We sought the biaxial strain in the (100) plane at which the volume per atom of ZrP2S6 (Fdd2) reached 27.637 Å³ to within 0.060 Å³, using PBEsol calculations in VASP. Only the settings -2.4, -1.2, 0, +1.2 and +2.4 % were accessible to the calculations.

The first run, at −2.4 %, gave 27.020 Å³.

The result so far was too low. It is known that stretching a crystal usually gives it more volume, so 0 % was chosen next and gave 27.465 Å³.

From a straight line through the last two points, the target lay at about +0.9 %. The run at +1.2 %, the nearest setting, gave 27.774 Å³.

Between the neighbouring settings 0 % and +1.2 % the result passed the target of 27.637 Å³, but both values were outside the tolerance. We therefore recorded +1.2 %, whose value of 27.774 Å³ was closest, and noted that a straight line between the two results reached the target at about +0.7 %.